The target is an effective hole mass of 1.60 mₑ, with a tolerance of 0.09 mₑ. The candidates are 13 crystals that contain silicon. The effective hole mass comes from rSCAN calculations in VASP, one crystal at a time. Before these calculations, each structure had been relaxed with PBEsol. Below is the minimum direct gap for every candidate. These values were calculated earlier.

```
candidate	minimum direct gap (eV)
Si7SnC8 (R3m)	2.6
Zr2HfSiO8 (Pmmm)	2.2
SiTeO4 (Cmmm)	1.0
SiC (R3m)	3.4
SiSn3O8 (Immm)	2.1
Si7Ge (Amm2)	0.9
TiSi6C7 (R3m)	1.7
ScTaSi2O8 (I-4m2)	4.4
Si7GeC8 (R3m)	3.3
Si5Sn (I-4m2)	0.5
CaLiSiHO4 (P2_1)	5.9
SiGe2SnO8 (Pm)	2.4
SiSn (R3m)	0.7
```

For crystals that contain silicon, the minimum direct gap and the effective hole mass mostly rise together. Earlier results show this. The choice of the next candidate follows it.

First candidate: TiSi6C7, with an effective hole mass of 0.78 mₑ.

Too low. Si7GeC8 is chosen next for its larger minimum direct gap of 3.3 eV. The result is 0.60 mₑ.

Si7GeC8 did not behave as the rule of thumb expects. Its result went further from the target. So the minimum direct gap alone does not decide. With the value too low, the next choice is CaLiSiHO4, which has a larger minimum direct gap of 5.9 eV and gives 1.61 mₑ.

That is close enough to 1.60 mₑ. This crystal is the one looked for.